The question was at which biaxial strain in the (001) plane Si11C (Pm) would have a volume per atom of 19.00 Å³, to within 0.03 Å³. Calculations with MACE-MPA-0 in MACE were used to answer it. We were able to run the calculations at -1, -0.5, 0, +0.5 and +1 % and at no other settings.

The first setting tried was -0.5 %, and the result was 18.55 Å³. At this point the value was too low. From physics, stretching a crystal usually gives it more volume. Following this, +0.5 % was run next and gave 18.85 Å³. From a straight line through the two most recent runs, the target lay at about +1.00 %. The next run was made at +1 %, the nearest available setting, and gave 19.00 Å³. The result was within the tolerance, and the search ended here after three runs.